The question is which pressure brings the lattice parameter c of Ge (P6_3/mmc) to 13.09 Å, within 0.03 Å. It is answered with PBE in GPAW 26.7.0. Values are available at 0, 1.5, 3 and 6 GPa. Other settings have no entries.

Run 1 is at 6 GPa. The result is 12.99 Å. Because pressure usually shortens the lattice parameters, a value that is too low calls for a move to 3 GPa. The run with 3 GPa gives 13.16 Å. No setting meets the target. 3 GPa and 6 GPa are neighbours, and the target of 13.09 Å lies between their results. Neither result is within the tolerance. The closest is 3 GPa, with 13.16 Å. A straight line between the two results reaches 13.09 Å at about 4.2 GPa.